## HfTiO4 (P2_12_12): finding the biaxial strain in the (001) plane that gives the wanted band gap

For HfTiO4 (P2_12_12), which biaxial strain in the (001) plane gives a band gap of 2.64 eV? A result within 0.01 eV counts. We find out with PBE in GPAW 26.7.0. The calculations can be done at -3, -2, -1 and 0 %. No other settings are available.

The first try is at -2 %, and it gives 2.71 eV.
That is too high. One run does not tell us which way to go, so we try a second setting, -3 %. It gives 2.73 eV.
Wrong direction. We go to the other side, to -1 %, and get 2.69 eV.
The last step helped but did not reach the target. We go further, to 0 %. It gives 2.64 eV.
This is close enough to the target of 2.64 eV, and we stop after four runs.